Biaxial strain in the (0001) plane needed for a chosen density in AlInO3 (R3c)

Which biaxial strain in the (0001) plane brings the density of AlInO3 (R3c) to 5.98 g/cm³ within 0.01 g/cm³? Runs with PBEsol in GPAW answer this. Calculations exist for 0, +0.75, +1.5 and +2.25 % and for no other settings.

At 0 %, the first run gives 6.15 g/cm³.

The current value is too high, and stretching a crystal usually lowers its density. We therefore try +1.5 % and get 6.03 g/cm³.

From the last two runs, a straight line hits the target at roughly +2.12 %. At +2.25 %, the closest setting, the result is 5.98 g/cm³.

The result meets the tolerance. We stop here.